Here we search for a maximum zone-centre phonon frequency without LO shift of 568.7 cm⁻¹, within 20.0 cm⁻¹, among 10 crystals of space group R32. Candidates are calculated one at a time with MACE-MPA-0 in MACE. The following table shows the mean nearest-neighbour distance for all candidates, known from earlier calculations.

```
candidate   mean nearest-neighbour distance (Å)
Sc2SnPbO6                                 2.055
Zn6TeSe5                                  2.630
LaIn2BO6                                  1.854
BaTiAl2O6                                 1.931
BaSc2ZrO6                                 2.084
BaZrAl2O6                                 2.019
Ga3InB4O12                                1.515
BaHfAl2O6                                 2.016
SrHf3O6                                   2.100
SnSiO3                                    1.930
```

To choose the next candidate, we use a trend seen in earlier results for crystals of space group R32: those with a larger mean nearest-neighbour distance mostly have a lower maximum zone-centre phonon frequency without LO shift.

Starting with BaTiAl2O6, we get a maximum zone-centre phonon frequency without LO shift of 769.3 cm⁻¹. We need a lower result, which points to a larger mean nearest-neighbour distance. SrHf3O6, with 2.100 Å, gives 653.0 cm⁻¹. Too high. Next is Zn6TeSe5, whose mean nearest-neighbour distance is larger, at 2.630 Å. Its result is 173.7 cm⁻¹. The search ends here without a hit. The rule that guided it, combined with what we computed, points to a mean nearest-neighbour distance somewhere from 2.100 Å to 2.630 Å. There is no untried candidate in that interval, so we stop. For the record, the closest result was the one for SrHf3O6, at 653.0 cm⁻¹.